We searched 10 crystals of three elements for one with a mean nearest-neighbour distance of 1.645 Å, to within 0.020 Å. Candidates were calculated one after the other with MACE-MPA-0 in MACE. The following table gives the known mean atomic mass of each candidate.

| candidate | structure | mean atomic mass (u) |
|---|---|---|
| ZrVC2 | R-3m | 41.5 |
| FeNiSi2 | Pmn2_1 | 42.7 |
| Fe2CoNi | I4/mmm | 57.3 |
| InCoSn2 | P-6m2 | 102.8 |
| La2Cu2Ag | P4/mbm | 102.6 |
| TiSi3O8 | P3m1 | 21.7 |
| Li2BrCl | P4/mmm | 32.3 |
| CoAgW2 | Pmmm | 133.6 |
| HfTi5Sn4 | P4/m | 89.3 |
| Ca3GeO | Imma | 41.8 |

The choice is guided by earlier results for crystals of three elements: those with a higher mean atomic mass mostly also have a larger mean nearest-neighbour distance.

The first candidate is Li2BrCl, whose mean nearest-neighbour distance comes out as 2.673 Å. Since the result is too high, we moved to a lower mean atomic mass and calculated TiSi3O8 (21.7 u), obtaining 1.633 Å. That matches the target of 1.645 Å, so this is the crystal sought, found after two runs.